Here we search for one setting. What biaxial strain in the (001) plane brings the mean nearest-neighbour distance of Si (diamond) to 2.355 Å? We accept any result within 0.001 Å. The runs use VASP 6.6.1 with r2SCAN. The available settings are -2.4, -1.6, -0.8 and 0 %. No values in between can be computed here.

The first run is at −1.6 %. It gives 2.340 Å. We are too low at the moment. Recall that stretching a crystal usually moves its atoms apart. This points us to −0.8 %, which gives 2.348 Å.

A linear estimate from the last two runs puts the target near −0.10 %. We take the closest setting we have, 0 %. The result is 2.355 Å. That meets the tolerance. No further runs are needed.